Goal: find the pressure that brings the lattice parameter a of Be (hcp) to 2.235 Å, give or take 0.002 Å. Method: PBEsol, code: Quantum ESPRESSO. Runs are possible only at 0, 1.5, 3, 4.5 and 6 GPa.

A first calculation at 0 GPa yields 2.252 Å. Our last value was too high, and since pressure usually shortens the lattice parameters, we know where to look next. The run at 1.5 GPa gives 2.243 Å.

The linear estimate from the two latest results is about 2.8 GPa. At 3 GPa, the nearest available setting, the result is 2.234 Å. That is close enough to 2.235 Å to count, so the search ends after three runs.